The task is to find the number of layers at which the band gap of HfSe2 (CdI2 type) reaches 0.38 eV, within 0.01 eV. Each run is a PBE+D3(BJ) calculation in VASP 6.6.1. Runs are available only at the following settings: 1, 2, 3 and 4 layers.

The initial run is made at 1 layer and gives 0.52 eV. With the first run at an end of the range and its value too high, only one direction is left to explore. The workflow continues with 2 layers: 0.43 eV. The last step went the right way but not far enough. The next run goes further, to 4 layers, and gives 0.36 eV. The results at 2 layers and 4 layers lie on either side of the target. A run at 3 layers, in between, gives 0.38 eV. That lies within the tolerance, which ends the search.